We ask at which pressure the lattice parameter c of RuWO5 (I4mm) reaches 8.5669 Å, within 0.0200 Å. We answer this with PBE calculations in VASP 6.6.1. Calculations are available only at 0, 1.5, 3 and 6 GPa.

Our first run uses 0 GPa and returns 8.7635 Å. The current result is too high. It is known that pressure usually shortens the lattice parameters. This points to 1.5 GPa, which yields 8.6641 Å. A linear estimate places the target near 3.0 GPa. The closest available setting is 3 GPa. The run gives 8.5681 Å. This agrees with the target within the tolerance, and the search ends.